# Finding a crystal with a chosen maximum gap near the Fermi level among nitrogen-doped crystals

We have 11 nitrogen-doped crystals and want the one whose maximum gap near the Fermi level is 0.74 eV, give or take 0.10 eV. Each candidate is calculated separately with LDA in VASP.

Here are the changes in volume per atom of the candidates, taken from calculations done before:

```
candidate  crystal structure                                                             defect  change in volume (%)
SrCaO2                  R-3m                                          N-doped, cell of 28 atoms                   0.8
CaHf2O5                 Cmcm                                          N-doped, cell of 32 atoms                   0.6
Al2CS                    R3m  N-doped, −2% biaxial strain in the (0001) plane, cell of 28 atoms                  -0.6
SbPO5                   C2/c                                          N-doped, cell of 28 atoms                   0.7
SiC                 wurtzite                                          N-doped, cell of 36 atoms                  -0.4
HfSiC2                   R3m                                          N-doped, cell of 28 atoms                  -0.7
TiSi3C4                 P3m1                                          N-doped, cell of 32 atoms                  -0.5
Zr3HfO8                 Pmm2                                          N-doped, cell of 24 atoms                   0.6
GaAlP2                  P3m1                                          N-doped, cell of 36 atoms                  -2.9
MgSiO3                  C2/m                                          N-doped, cell of 30 atoms                   1.1
Cu2O                   Pn-3m                                          N-doped, cell of 24 atoms                  -0.4
```

For nitrogen-doped crystals, previous results suggest that the change in volume per atom and the maximum gap near the Fermi level tend to rise together. So a candidate with a larger change in volume per atom is likely to have a larger maximum gap near the Fermi level as well.

1. Starting with N-doped MgSiO3, the result is 3.65 eV.
2. Too high. A smaller change in volume per atom should help, so N-doped GaAlP2 is next, with a change in volume per atom of -2.9 %, and it gives 0.82 eV.

So this crystal is the one, found after two runs.